For MgSO (R3m), I searched for the biaxial strain in the (0001) plane that gives a volume per atom of 14.54 Å³, within 0.03 Å³. The runs used r2SCAN+rVV10 in VASP. The runs are limited to -0.8, 0, +0.8 and +1.6 %.

The first run, at 0 %, gives 14.33 Å³.

The current value is too low. The relevant fact here is that stretching a crystal usually gives it more volume. Following it, the next setting is +1.6 %. That run gives 14.71 Å³.

From the last two runs, a linear estimate gives about +0.88 %. The closest available choice is +0.8 %. The result there is 14.52 Å³.

That result meets the target within the tolerance. No further runs are needed.